# Searching crystals that contain gallium for a chosen formation energy

Which of 14 crystals that contain gallium has a formation energy of −0.326 eV/atom, within 0.070 eV/atom? To find out, we calculate the formation energy with PBEsol in VASP 6.6.1, one candidate at a time.

The volume per atom of every candidate is known from previous calculations. Here they are:

```
candidate	volume per atom (Å³)
Y2AlGa2N5 (Cm)	11.91
GaIn5As3N3 (P3m1)	16.80
Al2GaBAs4 (P3m1)	20.53
GaSb (NiAs type)	23.22
ScGa5N6 (P3m1)	11.83
Y3AlGa2In2N8 (Cm)	12.05
ScAlGa2P4 (I2_12_12_1)	21.50
Mn4AlGa3 (Pmmm)	12.76
Al2GaInSb2P2 (Cm)	25.56
ScTaGa2Ag2 (Pmc2_1)	16.91
Sc4GaN5 (R-3m)	10.83
Mg3AlGaO6 (R3m)	10.87
YGaIn2N4 (I4/mmm)	12.36
GaFeO3 (R3c)	9.98
```

For crystals that contain gallium, earlier results show that volume per atom and formation energy tend to rise together: a larger volume per atom mostly means a higher formation energy. We use this to pick the next candidate.

First up is Y2AlGa2N5, and its formation energy is −0.969 eV/atom.

Since the value falls short, we look for a larger volume per atom and choose GaIn5As3N3, with 16.80 Å³. Its result is 0.217 eV/atom.

A linear estimate from the last two results points to a volume per atom near 14.56 Å³. Of those still untested, Mn4AlGa3 is closest at 12.76 Å³, and it comes out at −0.178 eV/atom.

That is too high, so the next pick has a smaller volume per atom: Y3AlGa2In2N8, at 12.05 Å³. It gives −0.774 eV/atom.

The result is below the target, so we turn to a crystal with a larger volume per atom, namely YGaIn2N4 (12.36 Å³), which gives −0.402 eV/atom.

So the search closes without a find. To reach the target of −0.326 eV/atom, the guiding rule and the numbers gathered so far call for a volume per atom between 12.36 Å³ and 12.76 Å³. None of the candidates left to try sits there, and the nearest value we saw was −0.402 eV/atom, for YGaIn2N4.